For MgIrAs2 (R3m), the pressure is sought at which the volume per atom equals 22.9 Å³ within 0.1 Å³. The search uses PET-MAD-S 1.6 as implemented in UPET. The available runs are restricted to 0, 1.5, 3, 4.5 and 6 GPa.

The first run, at 0 GPa, gives 23.4 Å³. It is known that pressure lowers the volume per atom. With the present value too high, the search therefore moves to 1.5 GPa, which returns 22.9 Å³. With 22.9 Å³ at 1.5 GPa, the target of 22.9 Å³ is met. The search is complete after two runs.